Choosing among crystals of space group R-3m that contain ruthenium by elastic constant C33

The task is to find, among 11 crystals of space group R-3m that contain ruthenium, one with an elastic constant C33 of 460.4 GPa within 10.0 GPa. Candidates are calculated one after another using SevenNet-l3i5 in SevenNet 0.13.0.

Earlier calculations have already provided the mean nearest-neighbour distance for all the candidates, which are listed here.

```
candidate     mean nearest-neighbour distance (Å)
CuRu3                                        2.68
NiRuGe4                                      2.47
Ru5Si4Ge                                     2.52
TiNbAl2Ru4                                   2.63
Al4CuRu                                      2.53
Co2Ni2RuSi10                                 2.31
Cu3Ru2                                       2.59
Co3Ru4                                       2.59
Al2Cu3Ru3                                    2.57
Al4NiRu                                      2.45
NiRuSi4                                      2.36
```

To guide the choice, we rely on earlier results for crystals of space group R-3m that contain ruthenium: where the mean nearest-neighbour distance is larger, the elastic constant C33 is mostly higher as well. The first candidate is TiNbAl2Ru4, whose elastic constant C33 comes out at 304.8 GPa. Too low. A larger mean nearest-neighbour distance should help, so CuRu3 is next, with a mean nearest-neighbour distance of 2.68 Å. It gives 458.5 GPa. That is within the tolerance, so the search ends here after two runs.